Which of 14 crystals of space group C2/m has a density of 8.24 g/cm³, within 0.20 g/cm³? We calculated the density with rev-vdW-DF2 in Quantum ESPRESSO, one candidate at a time.

The mean atomic mass of each candidate is known and given in the table.

```json
[
  {"candidate": "CoPS3", "mean atomic mass (u)": 37.2},
  {"candidate": "In2TeSe", "mean atomic mass (u)": 109.1},
  {"candidate": "Si3PbC", "mean atomic mass (u)": 60.7},
  {"candidate": "SnPbBr4", "mean atomic mass (u)": 107.6},
  {"candidate": "CoAuAs4", "mean atomic mass (u)": 92.6},
  {"candidate": "GeSnCl4", "mean atomic mass (u)": 55.5},
  {"candidate": "CdSnCl4", "mean atomic mass (u)": 62.2},
  {"candidate": "HfPtSe4", "mean atomic mass (u)": 114.9},
  {"candidate": "Sb2TeSe4", "mean atomic mass (u)": 98.1},
  {"candidate": "PdGeO3", "mean atomic mass (u)": 45.4},
  {"candidate": "SnPbCl4", "mean atomic mass (u)": 78.0},
  {"candidate": "ReMoTe4", "mean atomic mass (u)": 132.1},
  {"candidate": "Sb2TeSe2", "mean atomic mass (u)": 105.8},
  {"candidate": "InCuI4", "mean atomic mass (u)": 114.3}
]
```

Among crystals of space group C2/m, a higher mean atomic mass mostly goes with a higher density, according to earlier results. This trend guided the search.

1. GeSnCl4 was calculated first. It gives 3.33 g/cm³.
2. The result falls short of the target. ReMoTe4, with its higher mean atomic mass of 132.1 u, gives 8.55 g/cm³.
3. The result exceeds the target. HfPtSe4, with its lower mean atomic mass of 114.9 u, gives 8.06 g/cm³.

The result lies within the tolerance. This crystal is the one sought for a target of 8.24 g/cm³, found after three runs.